This entry tracks the search for the thickness of a film with (110) faces that brings the minimum direct gap of NaF (rock salt) to 4.998 eV, within 0.004 eV, using PBE calculations in FLEUR MaX-R8.1. The crystal structures were relaxed with PBEsol before these calculations. Runs exist for 6.6, 9.8, 13.1 and 16.4 Å and for no other settings.

Starting at 6.6 Å, we get 4.910 eV. At the end of the range, the first run gave a value that is too low. That leaves settings on one side only. Next is 13.1 Å, which gives 4.980 eV.

The direction was right, the distance not yet. The next run, at 16.4 Å, gives 4.997 eV. That is within the tolerance, so the search stops here.